## The strain along [010] under uniaxial stress at which TaNb3N4 (Pmm2) attains a prescribed uniaxial stress

The target is a uniaxial stress of -16.2 GPa for TaNb3N4 (Pmm2), with a tolerance of 2.0 GPa. The strain along [010] under uniaxial stress is varied between runs, each calculated with PBE in VASP. At settings other than -3, -1.5, +1.5 and +3 %, no runs could be done.

The calculation at -3 % serves as a starting point and gives -21.1 GPa. The current result is too low, and more stretching needs more tensile stress. This fixes the side on which the next setting is chosen. At +1.5 % the calculation gives 9.3 GPa.

Since the results at -3 % and +1.5 % bracket the target, a run is made at -1.5 %, which lies between them. It yields -10.1 GPa. The search ends without a setting that satisfies the tolerance. The results for -3 % and -1.5 %, which are neighbours in the available range, enclose the target of -16.2 GPa. The closer one belongs to -3 % and equals -21.1 GPa. The linear estimate for the target is -2.3 %.